The task is to find the share of Zn replaced by Hg at which ZnS (zinc blende) has a linear thermal expansion coefficient at 300 K of 4.4 ×10⁻⁶/K, to within 0.2 ×10⁻⁶/K. The answer is sought through PBEsol calculations in VASP 6.6.1. Only the settings 0, 25, 50, 75 and 100 % may be used for the runs.

A first run at 50 % gives 5.5 ×10⁻⁶/K.

This is too high, and a single run cannot show which way to move, so a second run is made at 75 %. It gives 4.5 ×10⁻⁶/K. This falls within the tolerance of the target, so the search ends.